### Search for a target elastic constant C33 among crystals of space group P-3m1

This entry documents a search among 14 crystals of space group P-3m1 for an elastic constant C33 of 251.63 GPa (tolerance 10.00 GPa), evaluating candidates individually with MACE-MPA-0 in MACE. The mean nearest-neighbour distance of each candidate is known from earlier calculations and is listed below.

```
candidate    mean nearest-neighbour distance (Å)
Al3NiCu2                                   2.520
Hf5NbC2N4                                  2.260
Nb2VCN2                                    2.158
Li6NCl3                                    2.271
CdPb2S3                                    2.884
LuInCu2O4                                  1.946
CoNi3Cu2Sn6                                2.582
AlGaCu2O4                                  1.899
GaCu2BiO4                                  1.940
Ti2MoN3                                    2.115
LaLuAl2O6                                  1.951
LuYO3                                      2.253
MgCdSe2                                    2.805
WMoB4                                      1.944
```

In earlier results for crystals of space group P-3m1, the elastic constant C33 was mostly lower when the mean nearest-neighbour distance was larger. This tendency is used to select among the candidates.

The first calculation, for CdPb2S3, yields 83.90 GPa. Since the result is below target, Al3NiCu2 is chosen for its smaller mean nearest-neighbour distance of 2.520 Å. It gives 259.81 GPa. As the result falls within the tolerance, this crystal is the one the search was for.